The task is to find, among 11 crystals that contain silicon, one whose density is 0.88 g/cm³ within 0.10 g/cm³. The density comes from PBE calculations in VASP, run for one candidate at a time.

The following list gives the mean atomic mass of each candidate, known in advance.

```
candidate         structure  mean atomic mass (u)
EuSiF                P4/mmm                  66.3
Si3Cl2                P-3m1                  31.0
NbSiN3                   Cm                  32.6
Be2Si              I4_1/amd                  15.4
Li4Si                 Im-3m                  11.2
Si3Br                P4/mmm                  41.0
SiSbS3     cubic perovskite                  49.2
AlSi5                P6/mmm                  27.9
HfCuSi3    cubic perovskite                  65.3
Si2C               P6_3/mmc                  22.7
Si4Ge3                  R-3                  47.2
```

Among crystals that contain silicon, a higher mean atomic mass has mostly gone with a higher density in earlier results, so the next candidate is chosen accordingly.

The first candidate is Si2C, with a density of 3.46 g/cm³. To bring the value down, the next candidate has a lower mean atomic mass: Li4Si (11.2 u). The result is 0.92 g/cm³. That result is within the tolerance of the target, so this is the crystal the search was after.